# Screening crystals that contain germanium by transverse speed of sound

The aim is to find, among 10 crystals that contain germanium, a crystal whose transverse speed of sound comes to 3.16 km/s within 0.09 km/s. The transverse speed of sound of one candidate at a time is calculated with PET-OMat-S in UPET 0.3.1. For every candidate, the mean atomic mass is known in advance and is listed in the following table.

```
candidate   structure  mean atomic mass (u)
TaIrRuGe         P4mm                 136.7
Si9Ge              Cm                  32.5
NiPtSiGe           Pm                  88.6
CoGe        CsCl type                  65.8
Si2GeSn         P-4m2                  61.9
Si3GeSn2         P3m1                  65.7
Ge2Sn5C3         Imm2                  77.5
V2GeSnH2         Pmm2                  49.2
V2Co4Si3Ge       Amm2                  49.5
Si11GeC2          R3m                  29.0
```

For crystals that contain germanium, earlier results show that the mean atomic mass and the transverse speed of sound mostly move in opposite directions, with a higher mean atomic mass usually meaning a lower transverse speed of sound. This pattern guided which candidates were tried.

1. For Si9Ge, the first crystal tried, the result is 4.74 km/s.
2. That result is too high, so the next candidate is a crystal with a higher mean atomic mass: NiPtSiGe, whose mean atomic mass is 88.6 u. It gives 2.37 km/s.
3. A linear estimate from the last two results suggests a mean atomic mass of about 69.9 u. Among the crystals not yet calculated, CoGe is the closest, at 65.8 u, and its result is 1.53 km/s.
4. With CoGe, the result moved the wrong way despite the rule of thumb, so other factors besides the mean atomic mass play a part. The search is continued. Since the value lies below the target, the search moves to a lower mean atomic mass and takes V2Co4Si3Ge (49.5 u), which yields 2.73 km/s.
5. Drawing a straight line through the two most recent results places the target near a mean atomic mass of 43.7 u. The nearest remaining candidate is V2GeSnH2 (49.2 u), which yields 3.23 km/s.

This crystal is the one that was looked for, and the search stopped here.